Tuning the lattice parameter c of LiNbO3 (R-3) through the pressure

For LiNbO3 (R-3), the pressure is varied until the lattice parameter c reaches 13.311 Å within 0.040 Å. Each run is a PET-OMAD-S calculation in UPET. Results are available for 0, 4, 8 and 12 GPa, and nowhere in between.

The first run, at 0 GPa, gives 14.155 Å. So far the result is too high, and pressure usually shortens the lattice parameters. This points to 8 GPa as the next setting. It gives 13.523 Å. Drawing a straight line through the last two results puts the target near 10.7 GPa. The closest setting on offer, 12 GPa, gives 13.306 Å. Since this lies within the tolerance of the target, no further runs are needed.